The minimum direct gap of KLiSn4Cl10 (I422) depends on the pressure, and HSE06@PBE runs in GPAW are used to find where it reaches 3.682 eV, within 0.009 eV. These calculations start from structures relaxed with another method, r2SCAN. Runs are available only at the following settings: 0, 1.5, 3 and 4.5 GPa.

Starting at 0 GPa, the run returns 3.746 eV. With the first run at an end of the range and its value too high, only one direction is left to explore. The workflow continues with 1.5 GPa: 3.677 eV. This is within the tolerance of the target, and the search ends after two runs.